Finding the biaxial strain in the (001) plane that gives HfTi2CN2 (I4mm) a target in-plane stress

I want the biaxial strain in the (001) plane at which the in-plane stress of HfTi2CN2 (I4mm) reaches 8.3 GPa, within 2.0 GPa. I calculate it with PBEsol in VASP 6.6.1. I can only run the calculation at -2.4, -1.2, +1.2 and +2.4 %.

I start at -1.2 %. It gives -8.9 GPa. The value so far is too low. Since more stretching needs more tensile stress, I moved to +1.2 %, which gave 7.7 GPa. That meets the target of 8.3 GPa, and I end the search.